# Search over biaxial strain in the (100) plane for a given volume per atom in In4Cu3 (I4/mmm)

PET-OMat-S calculations in UPET 0.3.1 are used to find at which biaxial strain in the (100) plane the volume per atom of In4Cu3 (I4/mmm) equals 20.6 Å³, within 0.1 Å³. Calculations can be carried out only at the following settings: -1.5, 0, +1.5 and +3 %.

A first run at +1.5 % yields 20.3 Å³.

So far the result is too low, and stretching a crystal usually gives it more volume. This points to +3 % as the next setting, which yields 20.6 Å³. The search is complete, since this value is within the tolerance.